### Search for a wanted Debye temperature among crystals that contain gallium

Among 10 crystals that contain gallium, the task is to find one with a Debye temperature of 271.0 K, within 9.0 K. The Debye temperature is calculated with PET-OMat-S+D3(BJ) in UPET, one candidate at a time. The table below lists the mean nearest-neighbour distance of every candidate, taken from earlier calculations.

| candidate | mean nearest-neighbour distance (Å) |
|---|---|
| AlGa3Ru2 (C2) | 2.56 |
| Ga2AsP (Pmn2_1) | 2.38 |
| Ga2InSb3 (P6_3mc) | 2.69 |
| Ga2InAs3 (P6_3mc) | 2.49 |
| Ga3InN4 (P-4m2) | 1.99 |
| Ga2In2Sb3As (Cm) | 2.61 |
| GaP (R-3m) | 2.29 |
| GaCuW2O8 (P2) | 1.92 |
| Ga4B2Sb3As3 (P3m1) | 2.39 |
| Ga2InP3 (P6_3mc) | 2.39 |

For crystals that contain gallium, earlier results indicate that the Debye temperature is mostly lower where the mean nearest-neighbour distance is larger. The choice of candidates follows this trend.

First, Ga3InN4 is calculated, giving 536.2 K.

That is too high. A candidate with a larger mean nearest-neighbour distance is needed, so Ga2In2Sb3As (2.61 Å) comes next and gives 221.6 K.

A linear estimate from the last two results places the target near a mean nearest-neighbour distance of 2.51 Å. The closest remaining candidate is Ga2InAs3 (2.49 Å), which gives 271.6 K.

With this result, the search for a crystal near 271.0 K is complete.